**Finding the biaxial strain in the (110) plane that gives Mn2FeCo (P4mm) a chosen volume per atom**

Which biaxial strain in the (110) plane gives Mn2FeCo (P4mm) a volume per atom of 11.69 Å³ within 0.02 Å³? Runs with MEAM in LAMMPS 22 Jul 2025 answer this. Runs are possible only at -1.5, -0.75, 0, +0.75 and +1.5 %.

At 0 %: 11.81 Å³.
-0.75 % comes next, because the value is too high and stretching a crystal usually gives it more volume. It yields 11.70 Å³.
That matches 11.69 Å³ within tolerance, and the search stops here, after two runs.